### Tuning the band gap of NaMgSb (P4/nmm) by biaxial strain in the (001) plane

Aim: to find the biaxial strain in the (001) plane at which the band gap of NaMgSb (P4/nmm) reaches 0.952 eV, within 0.010 eV. Method: PBEsol calculations in FLEUR MaX-R8.1. The crystal structures had been relaxed beforehand with PBE. The available settings are limited to -3.6, -2.4, -1.2 and 0 %, and each run uses one of these.

Run 1, at -2.4 %, gives 0.920 eV. The result lies below the target. A single run cannot indicate the direction of change, so a second is made at -3.6 %, returning 0.856 eV. Wrong direction. A run on the opposite side, at -1.2 %, returns 0.977 eV. The search ends without a match. Settings -2.4 % and -1.2 % are adjacent, and their results bracket the target of 0.952 eV, yet both fall outside the tolerance. The closest is -1.2 %, giving 0.977 eV. Linear interpolation between them places the target at about -1.7 %.